**Finding the number of layers that gives WSeS (P-3m1) a target band gap**

For WSeS (P-3m1), the band gap should come to 1.91 eV, within 0.05 eV. Calculations with r2SCAN in VASP 6.6.1 determine the number of layers needed. Each crystal structure had been relaxed with PBE+D3(BJ) beforehand. Calculations are available only at the following settings: 1, 2, 3 and 4 layers.

The first run, at 3 layers, gives 1.02 eV.

The value is below the target, but the direction is not yet known, so we try 2 layers. This gives 1.20 eV.

Moving further in the same direction, to 1 layer, gives 1.94 eV.

That falls within the tolerance, which ends the search. It took three runs in total.